Density of Fe2NiPd (P4/mmm) as a function of biaxial strain in the (001) plane: locating a target value

The aim is to find the biaxial strain in the (001) plane at which the density of Fe2NiPd (P4/mmm) reaches 8.76 g/cm³, to within 0.02 g/cm³. This is answered with MACE-MPA-0 calculations in MACE. Only the settings -1.5, 0, +1.5 and +3 % are available for these runs.

The first run, at 0 %, gives 9.02 g/cm³.

The value so far is too high. Since stretching a crystal usually lowers its density, the next setting lies on the side this indicates, and +3 % gives 8.75 g/cm³.

That lies within tolerance of the target of 8.76 g/cm³, and the search stops after two runs.

By interpolation between the calculated points, the value would equal 8.76 g/cm³ at roughly +2.89 %.